### Tuning the transverse speed of sound of HfTiN2 (P2/m) by share of Ti replaced by Zr

The aim is to determine at which share of Ti replaced by Zr the transverse speed of sound of HfTiN2 (P2/m) reaches 3.81 km/s, within 0.01 km/s. This is addressed with calculations at the PET-OMat-S level in UPET. Calculations are available only at 0, 33.3, 66.7 and 100 %.

The first run, at 100 %, gives 3.58 km/s.
A value that is too low at the very edge of the range leaves only one direction open. Accordingly, 33.3 % is tried next, with a result of 3.73 km/s.
The result approached the target without reaching it, so the search continues in the same direction. At 0 % the value is 3.81 km/s.
With this result inside the tolerance, the search is complete after three runs.